**Finding the pressure that gives SrZnOsO4 (I4mm) a desired volume per atom**

This section seeks the pressure at which SrZnOsO4 (I4mm) attains a volume per atom of 12.94 Å³, to within 0.02 Å³, using PBEsol as implemented in VASP. Calculations are available only at 0, 1.5, 3 and 6 GPa, so the answer can be given only in terms of these settings.

At 1.5 GPa, the initial run produces 12.81 Å³.

The value obtained so far is too low, and since pressure lowers the volume per atom, the next run was placed at 0 GPa, which gave 12.94 Å³. With this value inside the tolerance, the search is complete, having taken two runs in total.